Among 13 crystals of space group I-4m2, we want one whose elastic constant C33 is 124.9 GPa, within 10.0 GPa. The elastic constant C33 is calculated for each candidate in turn, with PET-OMat-S in UPET 0.3.1.

For each candidate, the mean nearest-neighbour distance from earlier calculations is listed below.

```
candidate    mean nearest-neighbour distance (Å)
MgZn2Hg2Te5                                2.763
CaCoNiSn2                                  2.693
NbCoNiSi2                                  2.353
Ga3As2N                                    2.274
Ga3As2P                                    2.446
HfPtRuSi2                                  2.480
MnCoB2                                     1.961
LaCoCuSi2                                  2.536
AlB2Sb3                                    2.388
MgHg4S5                                    2.559
ZnCd2Te2Se                                 2.699
CaCoNiSi2                                  2.446
NbAlAgRu                                   2.714
```

The choice is guided by earlier results for crystals of space group I-4m2, where a larger mean nearest-neighbour distance usually came with a lower elastic constant C33.

1. We start with NbCoNiSi2. Its elastic constant C33 is 306.4 GPa.
2. Since the value is too high, we try CaCoNiSn2, which has a larger mean nearest-neighbour distance of 2.693 Å. Result: 106.7 GPa.
3. That is too low, so we move to a crystal with a smaller mean nearest-neighbour distance: MgHg4S5, at 2.559 Å. It gives 59.7 GPa.
4. The result for MgHg4S5 goes the opposite way from what the rule of thumb suggests. Clearly more than mean nearest-neighbour distance is at play here. We keep going. We fell short, so the next pick has a smaller mean nearest-neighbour distance. That is Ga3As2P, with 2.446 Å, giving 102.3 GPa.
5. From the last two runs, a linear estimate suggests a mean nearest-neighbour distance near 2.386 Å. AlB2Sb3 is closest among the rest at 2.388 Å, and it comes out at 120.2 GPa.

So this is the one, and the search ends here.